Locating, among crystals with the half-Heusler structure, a crystal of given maximum zone-centre phonon frequency without LO shift

Among 15 crystals with the half-Heusler structure, I looked for one with a maximum zone-centre phonon frequency without LO shift of 259.09 cm⁻¹ within 7.00 cm⁻¹, calculating the maximum zone-centre phonon frequency without LO shift with PET-OMAD-S in UPET 0.3.1 for one candidate at a time. Earlier calculations provide the volume per atom for each of the candidates. These values are collected in the table below.

| candidate | volume per atom (Å³) |
|---|---|
| LiGaC | 10.0 |
| ZrRuSb | 20.5 |
| LiCdBi | 26.1 |
| LiHgN | 13.2 |
| ZrAlAu | 20.4 |
| MgPtSb | 20.6 |
| LiGaGe | 17.5 |
| HfPdSi | 18.0 |
| TiNiSi | 14.0 |
| TiCoAs | 14.2 |
| ZnAgSb | 21.3 |
| GaCuC | 11.0 |
| ScAgSn | 22.1 |
| BaClF | 26.5 |
| HfPdSn | 20.7 |

The choice of candidates was guided by earlier results for crystals with the half-Heusler structure, in which a larger volume per atom was mostly accompanied by a lower maximum zone-centre phonon frequency without LO shift. The search opened with ZrRuSb, which yielded 172.19 cm⁻¹. With the result too low, I selected TiCoAs, which has a smaller volume per atom of 14.2 Å³. It yielded 280.21 cm⁻¹. That is too high. Moving to a larger volume per atom, I calculated LiGaGe, whose volume per atom is 17.5 Å³, and found 312.42 cm⁻¹. The result for LiGaGe moved away from the target, contrary to the rule of thumb, so the volume per atom is evidently not all that matters. I continued the search nonetheless. Since the result is above the target, the next candidate was ZrAlAu, with a larger volume per atom of 20.4 Å³. This gave 262.33 cm⁻¹. This agrees with 259.09 cm⁻¹ within the tolerance, so no further candidates needed to be examined.